How I found the pressure for a chosen lattice parameter a in YTaO4 (P-4m2)

To find the pressure that brings the lattice parameter a of YTaO4 (P-4m2) to 3.580 Å (within 0.002 Å), I ran a series of PBE calculations in SIESTA 5.4.2. Keep in mind that I can only compute at 0, 2.5, 5, 7.5 and 10 GPa.

I started at 0 GPa and got 3.593 Å. The result so far is too high, and pressure usually shortens the lattice parameters. That points to 2.5 GPa, and the run there gave 3.581 Å. Since this is within the tolerance, I ended the search here.